This page records a search among 13 crystals that contain indium for an elastic constant C12 of 147.2 GPa (tolerance 5.0 GPa). Each candidate was calculated individually with MACE-MPA-0 as implemented in MACE. Values of the mean nearest-neighbour distance from earlier calculations are available for all candidates and are shown in the table.

<table>
<tr><th>candidate</th><th>mean nearest-neighbour distance (Å)</th></tr>
<tr><td>Nb3InN4 (Pm-3m)</td><td>2.26</td></tr>
<tr><td>In2AgAuPd2 (P3m1)</td><td>2.82</td></tr>
<tr><td>In4Ni7Au (P-6m2)</td><td>2.56</td></tr>
<tr><td>Mg4InSb (R-3m)</td><td>2.89</td></tr>
<tr><td>InAgAu3 (P3m1)</td><td>2.79</td></tr>
<tr><td>Ga3In5Pt4 (P-43m)</td><td>2.72</td></tr>
<tr><td>InCoNiCu (F-43m)</td><td>2.60</td></tr>
<tr><td>Sc2GaInO6 (P-6m2)</td><td>2.06</td></tr>
<tr><td>InCuIr4O8 (F-43m)</td><td>2.09</td></tr>
<tr><td>Zr2InSi (P6_3/mmc)</td><td>2.74</td></tr>
<tr><td>BaAlInO4 (R3m)</td><td>2.06</td></tr>
<tr><td>AlInO3 (R3c)</td><td>1.95</td></tr>
<tr><td>In2S3 (R-3c)</td><td>2.58</td></tr>
</table>

The selection is guided by earlier results for crystals that contain indium: in these, a larger mean nearest-neighbour distance mostly goes with a lower elastic constant C12.

For InAgAu3, the first candidate, the calculated elastic constant C12 is 86.5 GPa. The value lies below the target. In4Ni7Au, whose mean nearest-neighbour distance is smaller at 2.56 Å, is therefore calculated next and gives 225.5 GPa. Linear estimate from the last two points: target at a mean nearest-neighbour distance of about 2.69 Å. Closest remaining candidate: Ga3In5Pt4, at 2.72 Å. Result: 73.1 GPa. Linear estimate from the last two results: a mean nearest-neighbour distance of about 2.64 Å. The closest remaining candidate is InCoNiCu, at 2.60 Å. It gives 146.9 GPa. The result falls within the tolerance, so this crystal is the one that was looked for, and the search ends after four runs.